Calculations with EAM in LAMMPS are used to find the biaxial strain in the (10-10) plane at which AlCoNi (P3m1) has a volume per atom of 11.53 Å³, within 0.02 Å³. Calculations can be carried out at -2.25, -1.5, -0.75 and 0 % and at no other settings.

At 0 %, a value of 11.72 Å³ is obtained in the first run. Because stretching a crystal usually gives it more volume, and the value so far is too high, the search was moved to -1.5 %. A value of 11.53 Å³ was found. The tolerance is met, and the search is concluded after two runs.